Which of 12 crystals of space group P4mm that contain selenium reaches a density of states near the Fermi level of 0.71 states/eV per atom, within 0.03 states/eV per atom? We compute candidates one by one using LDA in CP2K.

The volumes per atom of the candidates come from earlier calculations and are listed below.

\begin{tabular}{lr}
\hline
candidate & volume per atom (Å³) \\
\hline
Co2SeS & 15.6 \\
Sn2TeSe & 26.0 \\
Fe2TeSe & 18.6 \\
Mn2TeSe & 19.1 \\
Fe2SeS & 16.3 \\
Ni4Te3Se & 18.6 \\
Mn2SeS & 16.5 \\
Cr2TeSe & 19.3 \\
Cd4TeSeS2 & 22.2 \\
Cr2SeS & 16.7 \\
Cd3SnTeSe3 & 24.0 \\
Cd3SnTe2Se2 & 25.2 \\
\hline
\end{tabular}

Within crystals of space group P4mm that contain selenium, earlier results show that a larger volume per atom mostly means a lower density of states near the Fermi level. The search relies on this rule for these crystals only.

The calculation for Sn2TeSe, our first pick, gives 0.43 states/eV per atom. Too low. We pick Cd4TeSeS2 with a smaller volume per atom of 22.2 Å³ and obtain 0.16 states/eV per atom. Against expectation, Cd4TeSeS2 takes us further from the target. Clearly the volume per atom is not the only factor. We carry on. Since the value is too low, we try Co2SeS, which has a smaller volume per atom (15.6 Å³). Result: 1.12 states/eV per atom. Since the value is too high, we try Mn2TeSe, which has a larger volume per atom (19.1 Å³). Result: 0.71 states/eV per atom. This is the crystal we want, and the search ends.